Maximum zone-centre vibration frequency of SrSe (rock salt) as a function of share of Sr replaced by Ca

The aim is to find the share of Sr replaced by Ca at which the maximum zone-centre vibration frequency of SrSe (rock salt) reaches 189 cm⁻¹, within 2 cm⁻¹. This is determined from PBEsol calculations in VASP 6.6.1. Results can be obtained for 0, 25, 75 and 100 %, and for no setting in between or beyond.

The search begins at 100 %, which gives 199 cm⁻¹. The first run used the setting at one end of the range. Its value was too high. Only settings on one side are left, so 25 % is next. It gives 161 cm⁻¹. A straight line through the last two runs reaches the target at about 80 %. The nearest available setting is 75 %, which gives 188 cm⁻¹. This is within the tolerance, and the search ends here.